### Strain normal to the plane of Mg2SiGeO6 (Cc) as a function of biaxial strain in the (010) plane

Calculations with SevenNet-0 in SevenNet were run to find the biaxial strain in the (010) plane that brings the strain normal to the plane of Mg2SiGeO6 (Cc) to 0.829 %, within 0.200 %. Only the following settings are available for the runs: -2.4, -1.2, +1.2 and +2.4 %.

With the first setting, +1.2 %, the value is -0.879 %.

So far the value is too low. Since a crystal that is stretched in a plane usually gets thinner across it, the next setting lies on the side that corrects this, and -1.2 % gives 0.930 %. That is close enough to 0.829 %, so the search stops after two runs.